### Finding the pressure that gives Al2Cu (I4/mcm) a target Poisson's ratio

We search for the pressure that brings the Poisson's ratio of Al2Cu (I4/mcm) to 0.3486 within 0.0004, using PET-OMAD-S in UPET. Runs are available at 0, 1.5, 3 and 6 GPa and at no other setting.

We start at 0 GPa and obtain 0.3439.

The opening run at the edge of the range returns a value below the target. That leaves settings on one side only, and 3 GPa comes next, with a result of 0.3484. With this the search reaches 0.3486 within the tolerance and stops.